### Picking a crystal by band gap from among crystals that contain barium

We have 11 crystals that contain barium, and we want the one whose band gap comes to 4.945 eV, give or take 0.200 eV. Each candidate gets its own PW91 calculation in GPAW 26.7.0. We took the structures as relaxed with PBE and did not relax them again. To guide the choice we have the mean atomic mass for all candidates, as listed here.

```
candidate     structure  mean atomic mass (u)
BaHfInGe2          Cmmm                 115.2
BaCaHf2O6          Pmm2                  63.0
BaSr2MgSn2O8      P-3m1                  50.2
BaYCuAgO5          P4mm                  53.1
Ba2HfTe4         I4/mmm                 137.7
Ba2TiSnO6          Amm2                  53.7
Ba2HfTaO6        P4/mmm                  73.0
Ba2HfO4          I4/mmm                  73.9
BaTiO3              R3m                  46.6
BaSr2MgGe2O8      P-3m1                  43.6
BaSr2MgSi2O8      P-3m1                  37.2
```

We can use a trend from earlier results: among crystals that contain barium, when the mean atomic mass goes up, the band gap mostly goes down. So when the band gap should be smaller, we pick a candidate whose mean atomic mass is higher.

Our first choice is BaSr2MgSn2O8, and we get 2.210 eV. With the value below the target, BaSr2MgSi2O8 is tried next for its lower mean atomic mass of 37.2 u. The result is 4.834 eV. That settles it: this is the crystal we were looking for, found after two runs.